This workflow searches 13 crystals that contain indium for one whose band gap equals 1.23 eV to within 0.08 eV, calculating candidates one after another with rSCAN in GPAW 26.7.0. Structural relaxation was carried out earlier with PBEsol, and the relaxed structures served as input for these calculations. Each candidate's mean atomic mass is already known and serves as a guide. The values are listed below.

```
candidate	mean atomic mass (u)
AlGaIn2Sb4 (Pmm2)	101.67
GaInCdO4 (R3m)	51.56
ScGa2InO6 (Cm)	39.52
NaInSe2 (R-3m)	73.94
AlIn2N3 (P3m1)	49.77
Al2GaIn3N6 (Cm)	46.02
In6AsP5 (Cm)	76.56
Al2Ga3InAs6 (P31m)	68.96
GaInAsN (Pmm2)	68.37
In2AsP (R3m)	83.88
GaInAsP (R3m)	72.61
Cs2InAgCl6 (Fm-3m)	70.12
Ga3InO6 (Cm)	42.00
```

In earlier results for crystals that contain indium, crystals whose mean atomic mass is higher mostly have a band gap that is smaller, which serves as a guide for the selection.

For GaInAsN, the first crystal calculated, the band gap is 0.00 eV. The result falls short of the target, so the search moves to Ga3InO6, whose mean atomic mass of 42.00 u is lower. It gives 2.26 eV. From the last two points, a linear estimate suggests a mean atomic mass of roughly 54.02 u. The candidate nearest to this is GaInCdO4, with 51.56 u, and its result is 1.18 eV. This crystal is therefore the one the search was looking for, and the search ends after three runs.